Search over biaxial strain in the (010) plane for the volume per atom of Ga2O3 (C2/m)

For Ga2O3 (C2/m), the biaxial strain in the (010) plane is sought at which the volume per atom equals 10.55 Å³ to within 0.03 Å³. The runs are done with HSE06 in the unnamed code. Runs are available only at -1.5, 0, +1.5 and +3 %.

A first calculation at +1.5 % yields 10.76 Å³. So far the value was too high. The next setting, -1.5 %, lies on the side indicated by the fact that stretching a crystal usually gives it more volume. Its result was 10.31 Å³. By a straight line through the two latest values, the target lies at about +0.1 %. At 0 %, the nearest setting, the result is 10.53 Å³. This lies within the tolerance of the target, so the search ends.

The runs described above are collected below in chronological order.

| strain (%) | volume per atom (Å³) |
|---|---|
| 1.5 | 10.76 |
| -1.5 | 10.31 |
| 0 | 10.53 |